Using WC in FLEUR, we calculate the maximum atomic spin moment of 10 crystals of the Cu3Au type one by one until one reaches 4.094 μB within 0.100 μB. The crystal structures were relaxed beforehand with r2SCAN.

The density of states near the Fermi level of each candidate is known from earlier calculations:

| candidate | DOS within 0.2 eV of the Fermi level (states/eV per atom) |
|---|---|
| Co3Pt | 1.2 |
| V3Zn | 1.5 |
| MnPt3 | 0.8 |
| Mn3Ge | 1.2 |
| Fe3Pt | 1.2 |
| MnAu3 | 0.6 |
| VAg3 | 0.7 |
| MnAg3 | 0.6 |
| Ni3Pt | 1.6 |
| MnCu3 | 0.7 |

The choice is guided by earlier results for crystals of the Cu3Au type: there, a higher density of states near the Fermi level mostly means a smaller maximum atomic spin moment.

Run 1, Ni3Pt: 0.709 μB. Too low. We move to a lower density of states near the Fermi level and take VAg3 (0.7 states/eV per atom), which gives 2.745 μB. The result is below the target, so the next candidate has a lower density of states near the Fermi level. MnAu3, at 0.6 states/eV per atom, gives 4.118 μB. That matches the target of 4.094 μB, so this crystal is the one sought. The search ends after three runs.